Goal: a maximum atomic spin moment of 1.433 μB for VSnSe2S2 (P3m1), within 0.006 μB, set by biaxial strain in the (0001) plane. All runs are r2SCAN+rVV10 calculations in VASP. All structures had been relaxed with PBE+D3(BJ) before these calculations. Only the following settings are available for runs: -1.6, -0.8, 0, +0.8 and +1.6 %.

At +1.6 %, the result is 1.452 μB. The first run already used a setting at the end of the range, and its value came out too high. That leaves only the settings on one side of it, so the next run uses 0 %. It gives 1.390 μB.

A straight line through the last two runs reaches the target near +1.11 %. The nearest available setting, +0.8 %, gives 1.420 μB. Look at +0.8 % and +1.6 %. No other setting lies between them. The target of 1.433 μB falls between their results. But both results miss the tolerance. So the search ends with +0.8 % as the closest, at 1.420 μB. Drawing a straight line between the two results gives about +1.13 %.